This part of the report searches 11 crystals with the zinc-blende structure for one with a band gap of 0.933 eV, within 0.060 eV, and the band gap of each candidate is calculated in turn with MS2 in GPAW 26.7.0. The geometries were not relaxed as part of these calculations, but had been relaxed beforehand with PBEsol. The following table gives the mean atomic mass of each candidate, which was known before the search.

```
candidate	mean atomic mass (u)
BAs	43
InP	73
InSb	118
InN	64
SiGe	50
CdSe	96
GeSn	96
BP	21
GaAs	72
TiGe	60
InAs	95
```

Earlier results for crystals with the zinc-blende structure show that those with a higher mean atomic mass mostly have a smaller band gap, and this trend was used to guide the choice of candidates.

Starting with InN, the band gap comes out as 0.000 eV. The result is too low, which points to a lower mean atomic mass. The next candidate is therefore BP, with a mean atomic mass of 21 u, and it gives 1.699 eV. The last two results give a straight line that reaches the target at a mean atomic mass of roughly 40 u, and BAs, whose mean atomic mass of 43 u is nearest among those left, gives 1.540 eV. The result is too high, which points to a higher mean atomic mass. The next candidate is therefore TiGe, with a mean atomic mass of 60 u, and it gives 0.195 eV. A linear estimate from the last two results places the target near a mean atomic mass of 51 u. Among the candidates left, SiGe is closest at 50 u, and its result is 0.944 eV. This meets the target: SiGe gives 0.944 eV, after five runs in total.